# Finding the thickness of a film with (11-20) faces that gives ZrHfN2 (P-6m2) the wanted density of states near the Fermi level

We look for the thickness of a film with (11-20) faces that brings the density of states near the Fermi level of ZrHfN2 (P-6m2) to 0.655 states/eV per atom, to within 0.007 states/eV per atom, calculating with PBEsol in GPAW. Calculations were possible only at 4.7, 6.3, 7.9 and 9.4 Å.

We start at 7.9 Å, which gives 0.546 states/eV per atom. This is too low, but a single point does not show the direction, so we make a second run at 4.7 Å. The result is 0.651 states/eV per atom. Since the result now agrees with the target within the tolerance, no further runs are needed.